To identify which of 8 crystals of space group Immm has an effective hole mass of 1.27 mₑ within 0.04 mₑ, we compute the effective hole mass of individual candidates sequentially with LDA in SIESTA.

Earlier calculations provide the minimum direct gap for every candidate, as summarised in the following table.

| candidate | minimum direct gap (eV) |
|---|---|
| Ge3SnO8 | 0.9 |
| Sc4InN5 | 0.7 |
| Mg4CdO5 | 3.0 |
| Sc3Al2N5 | 1.0 |
| SiGe3O8 | 2.1 |
| Sc2AlN3 | 1.4 |
| Mg5Se4S | 1.8 |
| TiGe3O8 | 1.5 |

As earlier results for crystals of space group Immm show, candidates whose minimum direct gap is larger usually have an effective hole mass that is larger as well. The search is steered by this trend.

The search starts with Mg5Se4S, which gives 0.58 mₑ.

The value lies below the target. The next candidate, Mg4CdO5, has a larger minimum direct gap of 3.0 eV and gives 1.71 mₑ.

With the result too high, SiGe3O8 is selected for its smaller minimum direct gap (2.1 eV). Its calculated value is 1.24 mₑ.

Accordingly, this is the crystal in question, and the search ends here.